## Searching crystals that contain copper for a chosen mean nearest-neighbour distance

The goal was to find, among 16 crystals that contain copper, a crystal with a mean nearest-neighbour distance of 2.559 Å, give or take 0.030 Å. Candidates were calculated one by one with PBEsol in VASP. Each candidate's mean atomic mass was already available and is listed below.

```
candidate   structure  mean atomic mass (u)
Zn2AlCuTe4      I-42m                    91
In2Cu3RhO6       C2/m                    52
CuAgPdSn        F-43m                    99
Cu4Ag3Pt         Pmm2                    97
TaAlCoCu         P4mm                    83
YGaCu2O4        P-3m1                    44
LaTa2CuO7       I-4m2                    61
CuGe2          I4/mmm                    70
AlCuTe2         I-42d                    86
CrCuS2           R-3m                    45
TlCuTe2         P-4m2                   131
Al3NiCu         P-3m1                    41
Mg2CuAuF6       Fm-3m                    42
ScCu3Se3          R-3                    68
Al4CuAg        P4/mmm                    47
CsCuCl3        C222_1                    61
```

Among crystals that contain copper, a higher mean atomic mass had mostly gone together with a larger mean nearest-neighbour distance in earlier results. The search made use of this.

First came ScCu3Se3, and its mean nearest-neighbour distance turned out to be 2.434 Å. That was too low, so the next candidate had a higher mean atomic mass: TaAlCoCu, with 83 u. It gave 2.505 Å. The result fell short, so a crystal with a higher mean atomic mass came next. AlCuTe2, at 86 u, gave 2.574 Å. With that result, the search had found its crystal after three runs.